Among 12 crystals that contain nickel, I look for a longitudinal speed of sound of 5.78 km/s within 0.05 km/s. Each candidate is calculated in turn with PBEsol in the unnamed code. I start from the volume per atom values of the candidates, known from earlier calculations and collected in the following table.

```
candidate          volume per atom (Å³)
VNi2 (Immm)                        11.0
HfNiGe (P6_3mc)                    15.2
Ni2W (Cmcm)                        12.0
ZnNiRu2 (P4/mmm)                   12.6
InNi4Ge3 (Im-3m)                   13.2
MnFeNi5Pt (Pmmm)                   11.4
GaNi5P (P4/mmm)                    11.2
MnFeNi5Pd (Immm)                   11.4
FeCo4Ni4 (I4/mmm)                  10.5
Ti2NiW (P4/mmm)                    14.4
Mn2ZnNi (P4/mmm)                   12.3
Fe2NiPd5 (I4/mmm)                  13.5
```

Earlier results for crystals that contain nickel show that those with a larger volume per atom mostly have a lower longitudinal speed of sound. I use this trend to guide the choice of the next candidate.

I start with ZnNiRu2, whose longitudinal speed of sound comes out as 5.44 km/s.

The value lies below the target, so I select Ni2W, with a smaller volume per atom of 12.0 Å³. I find 5.52 km/s.

The result falls short of the target. I therefore choose MnFeNi5Pt, whose volume per atom is smaller at 11.4 Å³, and obtain 5.78 km/s.

This crystal matches the target of 5.78 km/s within the tolerance, so it is the one I was looking for. The search took three runs.